### Finding the biaxial strain in the (0001) plane that gives Si3GeC4 (P3m1) a target volume per atom

The task is to find the biaxial strain in the (0001) plane that gives Si3GeC4 (P3m1) a volume per atom of 10.62 Å³, to within 0.01 Å³. The runs use r2SCAN in VASP. Calculations are available only at the following settings: -1.5, -1, -0.5 and 0 %.

The first run, at -1 %, gives 10.52 Å³. The value so far is too low. Since stretching a crystal usually gives it more volume, the next run moves to 0 %, which gives 10.72 Å³. The last two runs, joined by a straight line, point to about -0.50 %. The run at -0.5 %, the nearest setting, gives 10.62 Å³. Here the result meets the tolerance, and the search ends.